At which pressure does the mean nearest-neighbour distance of La2GeI2 (R-3m) reach 3.0930 Å, within 0.0060 Å? Calculations with rev-vdW-DF2 in VASP are used to answer this question. Within this study, a crystal can be computed at 0, 2, 4, 6 and 8 GPa only.

The first run, at 6 GPa, gives 3.0628 Å. It is well established that pressure usually brings the atoms closer together. As the current result was too low, the setting 2 GPa was the sensible next choice, and it returned 3.1222 Å. On a linear estimate from the last two runs, the target lies near 4.0 GPa. The nearest setting on offer is 4 GPa, with a result of 3.0904 Å. With this result inside the tolerance, the search is complete after three runs.